Searching films with (010) faces for a chosen ionisation energy

The task: find, among 10 films with (010) faces, a crystal whose ionisation energy comes within 0.08 eV of 4.80 eV. VASP 6.6.1 computes one candidate after the other with HSE06. Before these calculations, r2SCAN relaxes the crystal structures.

The following table collects the band gap of each candidate, as known from earlier calculations.

| candidate | crystal structure | film | band gap (eV) |
|---|---|---|---|
| Zn5Te4Se(010) | Cm | 4.2 Å | 3.30 |
| Pb4Te2SeS(010) | C2/m | 6.6 Å | 0.40 |
| MgZn2CdS4(010) | Cm | 9.8 Å | 3.56 |
| ScAlN2(010) | Pna2_1 | 13.7 Å | 3.67 |
| Sc2GeTe3Se(010) | Imm2 | 14.5 Å | 0.88 |
| TiGeO4(010) | Cmmm | 6.4 Å | 3.37 |
| Ga3In2As5(010) | Cm | 6.2 Å | 0.99 |
| In3SbAsP(010) | Cm | 4.4 Å | 2.20 |
| Al3Sb2As(010) | Imm2 | 12.7 Å | 1.34 |
| GaIn3Sb2As2(010) | Cm | 8.8 Å | 1.38 |

Earlier data on films with (010) faces suggest that the band gap and the ionisation energy rise together: a larger band gap mostly comes with a higher ionisation energy. The choice of candidates follows this.

1. First up is Pb4Te2SeS(010), yielding 4.63 eV.
2. To raise the value, we try Sc2GeTe3Se(010), with a band gap of 0.88 eV, which is larger. It returns 4.82 eV.

This is the crystal the search is after, found after two runs.